## Finding a crystal with a set degree of spin polarisation near the Fermi level among crystals that contain aluminium

Which of 11 crystals that contain aluminium has a degree of spin polarisation near the Fermi level of 70.38 %, within 2.00 %? The degree of spin polarisation near the Fermi level is calculated with PBE in Quantum ESPRESSO 7.5, one candidate at a time.

The candidates and their volumes per atom, as obtained in earlier calculations:

\begin{tabular}{lrr}
\hline
candidate & structure & volume per atom (Å³) \\
\hline
Ti3Al2Cu & P2/m & 15.573 \\
Mn2ZnAl4Ni & Pmmm & 13.367 \\
Al4CoRhIr2 & P4/mmm & 13.216 \\
Al3CoN & R3m & 13.062 \\
Mn3Al3Rh2 & P-6m2 & 15.335 \\
Al2Co2Cu & R-3m & 12.751 \\
MnAlGa2 & Heusler & 16.469 \\
AlFeNiPt & F-43m & 13.307 \\
AlFe3B & Pm-3m & 11.103 \\
Y2AlFeO6 & Fm-3m & 10.322 \\
MnAl3Ni4 & Im-3m & 12.135 \\
\hline
\end{tabular}

The volume per atom serves as a guide here, since earlier results for crystals that contain aluminium show that a larger volume per atom mostly comes with a lower degree of spin polarisation near the Fermi level.

First run: Mn2ZnAl4Ni, giving 0.97 %.

The value falls short of the target, so the next candidate has a smaller volume per atom. Y2AlFeO6, at 10.322 Å³, gives 100.00 %.

From the last two results, a linear estimate puts the target near a volume per atom of 11.233 Å³. The next candidate is therefore AlFe3B, with 11.103 Å³. It gives 70.27 %.

The crystal fits the target 70.38 %. The search is finished.